**Sifting through crystals of two elements in pursuit of a given quasiparticle mass enhancement**

The task is to find, among 10 crystals of two elements, one with a quasiparticle mass enhancement of 1.099, give or take 0.050. Candidates are calculated one by one with PBEsol+DMFT in w2dynamics. Each structure had first been relaxed with PBEsol, a separate method from that used for the calculations themselves. The calculations assume a paramagnet at 600 K. Previous calculations supply the maximum lasting d-shell moment of all the candidates, gathered in the table below.

```
candidate          max. lasting moment of a d shell (μB)
CrB2 (P6/mmm)                                        0.8
MoP (NiAs type)                                      0.1
TiGe (P2_13)                                         0.2
InNi3 (P6_3/mmc)                                     0.2
NiCl3 (R-3c)                                         0.7
RuMo (Pmma)                                          0.1
Co8Pt (I4/mmm)                                       0.7
TiAg3 (P6_3/mmc)                                     0.9
Ni2Pd (CdI2 type)                                    0.5
MnGa4 (Im-3m)                                        0.6
```

Looking at earlier results for crystals of two elements, a larger maximum lasting d-shell moment generally comes with a larger quasiparticle mass enhancement. This trend, limited to crystals of two elements, shapes the search.

First up is InNi3: its quasiparticle mass enhancement comes out at 1.840.

Since the value is above the target, a crystal with a smaller maximum lasting d-shell moment comes next. MoP, whose maximum lasting d-shell moment is 0.1 μB, yields 1.114.

This crystal is the one the search set out to find.